Target: a density of 1.89 g/cm³ for H9C14I (Pnma), tolerance 0.02 g/cm³. Variable: pressure. Calculations: r2SCAN+D3(BJ) in the unnamed code. Runs are available only at the following settings: 0, 1.5, 3 and 6 GPa.

Run 1 at 6 GPa: 2.35 g/cm³.

Pressure raises the density. With the value too high, this points to 1.5 GPa as the next setting. Result: 2.07 g/cm³.

The last two runs, joined by a straight line, give an estimate of about -1.4 GPa. The next run is at 0 GPa, the nearest setting available, and gives 1.90 g/cm³.

The target of 1.89 g/cm³ is met within tolerance, and the search stops here.